At which biaxial strain in its plane does the mean nearest-neighbour distance of TiSe2 (single layer) come to 2.5397 Å, within 0.0004 Å? Calculations with PBEsol, performed in VASP 6.6.1, are used to answer this. Only the following settings can be evaluated: -0.5, 0, +0.5 and +1 %.

A first calculation at −0.5 % yields 2.5311 Å.
The value so far is too low. Since stretching a crystal usually moves its atoms apart, the next run uses +0.5 %, which gives 2.5369 Å.
Using a linear estimate from the last two runs, the target lies at about +0.98 %. The nearest available setting, +1 %, gives 2.5399 Å.
This is within the tolerance of the target, and the search ends.